### Screening crystals of space group I-42m for a set band gap

We have 11 crystals of space group I-42m and want one with a band gap of 1.534 eV, give or take 0.070 eV. Each candidate gets its own PBE calculation in the unnamed plane-wave code.

Earlier calculations already give the formation energy of each candidate, listed below.

```
candidate   formation energy (eV/atom)
GaCd2CuS4                        -0.60
HfTi3S8                          -1.08
CdCu2GeSe4                       -0.34
ZrSn3O8                          -1.94
SrCaSn2O6                        -2.17
YScAl2O6                         -3.15
Na3BiO4                          -1.28
Cu2HgSnS4                        -0.30
HfSn3O8                          -1.95
In4Sb3As                          0.02
SrTi2SnO6                        -2.67
```

The search draws on a trend in earlier results for crystals of space group I-42m. Those with a higher formation energy mostly show a smaller band gap.

The search starts with HfSn3O8. Its band gap is 1.623 eV.

Since the value lies above the target, we choose Na3BiO4 for its higher formation energy, -1.28 eV/atom. Its result is 1.547 eV.

That matches the target of 1.534 eV, and the search ends after two runs.